The question was which of 13 films that contain bismuth has an ionisation energy of 4.847 eV, within 0.090 eV. We calculated the ionisation energy for one candidate at a time with LDA in GPAW 26.7.0.

From earlier calculations we had the following values of band gap for the candidates.

```
candidate        crystal structure                     film  band gap (eV)
NaBiF4(11-20)                 R-3m                    4.0 Å           4.42
Na3Bi(0001)               P6_3/mmc                    9.6 Å           0.18
Li2Bi2Se3S(100)               Imm2                    5.6 Å           0.89
BiSb3Te4S2(010)                 Cm                    8.3 Å           0.83
Bi2TeO2(100)                I4/mmm                    7.9 Å           0.51
Bi2Se3(100)                   Pnma                   17.5 Å           0.84
CuBiSeO(100)                P4/nmm                    3.9 Å           0.36
AlGaBiAs(11-20)                R3m                   12.6 Å           0.30
BiSeI(010)                    Pnma                    4.2 Å           1.74
In5Bi2Sb3(110)                   –  11 Å, Bi at the surface           0.41
Al2BiAs(11-20)                 R3m                    4.2 Å           1.52
Bi3SbTe5Se(010)                 Cm                    4.3 Å           0.98
GaInBiAs(11-20)               P3m1                    8.7 Å           0.69
```

The choice followed earlier results for films that contain bismuth, in which a larger band gap was mostly accompanied by a higher ionisation energy.

1. For BiSb3Te4S2(010), the first candidate, the result was 5.127 eV.
2. The value was above the target. We moved to a smaller band gap and took Bi2TeO2(100) (0.51 eV), which gave 4.476 eV.
3. Joining the last two results by a straight line gave a band gap of about 0.69 eV. We took GaInBiAs(11-20), the nearest remaining candidate at 0.69 eV, and got 4.804 eV.

This crystal met 4.847 eV, which ended the search after three runs.